# Pressure needed to reach a target mean nearest-neighbour distance in Sc2AlP3 (P-6m2)

For Sc2AlP3 (P-6m2), the question is which pressure gives a mean nearest-neighbour distance of 2.575 Å, within 0.004 Å. Calculations with PET-OMAD-S, run in UPET, are used to answer it. The runs were limited to 0, 2.5, 5, 7.5 and 10 GPa, and any answer has to be chosen from among these settings.

A first calculation at 0 GPa yields 2.596 Å. Because pressure usually brings the atoms closer together, a result that is too high tells us which side to search on. The next run uses 5 GPa and gives 2.554 Å. A straight line through the last two runs reaches the target at about 2.5 GPa. The nearest available setting is 2.5 GPa, which gives 2.574 Å. This is within the tolerance, so the search ends here.